### Selecting among crystals of two elements by band gap

We look among 13 crystals of two elements for one with a band gap of 5.938 eV, to within 0.200 eV. Each candidate is calculated separately with PBE+D3 in GPAW. Before these calculations, all structures had been relaxed with r2SCAN.

We already have the mean atomic mass for all candidates, as listed here.

```
candidate           mean atomic mass (u)
Ge15Sn (P3m1)                         76
NaBr (rock salt)                      51
SiO2 (I-42d)                          20
SnS2 (Fd-3m)                          61
SiO2 (P6_422)                         20
CdS (wurtzite)                        72
MgTe (rock salt)                      76
InSb (zinc blende)                   118
SiO2 (rutile)                         20
Zn3Sn (I4/mmm)                        79
SiC (NiAs type)                       20
AlN (zinc blende)                     20
In5Bi3 (I4/mcm)                      150
```

We rely on a trend seen earlier for crystals of two elements: where the mean atomic mass is higher, the band gap is mostly smaller. This helps decide which candidate comes next.

We start with NaBr. It gives 4.173 eV. That is below the target, so the next candidate should have a lower mean atomic mass: SiO2 (I-42d), whose mean atomic mass is 20 u. It gives 5.936 eV. This crystal falls within the tolerance of the target, so the search ends with it.